# Screening crystals that contain oxygen by bulk modulus

We are looking for a crystal among 16 crystals that contain oxygen whose bulk modulus is 175.0 GPa, give or take 4.0 GPa. Each candidate is calculated separately with MACE-MPA-0 in MACE. From earlier calculations we already know the volume per atom of every candidate. The values are collected here:

| candidate | structure | volume per atom (Å³) |
|---|---|---|
| Sr2InPO6 | P4/mmm | 12.645 |
| Ba2TiSnO6 | Fm-3m | 13.767 |
| Mg2ZnCd3O6 | Cm | 14.455 |
| Sr2HfNbO6 | P4/mmm | 13.932 |
| KNaTaNbO6 | Pmmm | 12.982 |
| FeNiO2 | P4/mmm | 10.247 |
| ScFeO3 | R32 | 11.396 |
| Mg3Cd2O5 | Immm | 11.288 |
| MgAs2O6 | Cmmm | 10.164 |
| MoSO6 | P4/mmm | 11.858 |
| Ca2PbO4 | Pbam | 14.309 |
| Mg2Sc6O | Fm-3m | 21.111 |
| ZnCdO2 | P4/mmm | 12.057 |
| Y2ScAlO6 | P-6m2 | 12.981 |
| Th2SiGeO8 | I-4m2 | 14.220 |
| IrSnO4 | Cmmm | 11.962 |

We can use a trend from earlier results here. For crystals that contain oxygen, those with a larger volume per atom mostly have a lower bulk modulus.

Our first candidate, Ba2TiSnO6, gives a bulk modulus of 143.8 GPa. We are below the target. The next crystal, ScFeO3, has a smaller volume per atom (11.396 Å³) and gives 172.6 GPa. With this result, the crystal we were after has been found.